Finding the share of Cd replaced by Zn that gives Cd8TeSe3S4 (Pm) a chosen formation energy

We look for the share of Cd replaced by Zn at which Cd8TeSe3S4 (Pm) has a formation energy of -0.641 eV/atom. A result within 0.005 eV/atom of this counts as a match. All runs use PBE in the unnamed plane-wave code. Before we look for an answer, keep in mind that calculations can only be run at a fixed set of settings, namely 0, 12.5, 50, 87.5 and 100 %.

The first run, at 100 %, gives -0.705 eV/atom. A value that is too low at an extreme setting narrows the search a good deal: only the settings on one side are left. Following this, we move on to 50 %. The calculation gives -0.639 eV/atom. That result lies within the tolerance, and we can stop here. The search took two runs. Interpolation between the calculated points puts the exact value of -0.641 eV/atom at about 51.5 %.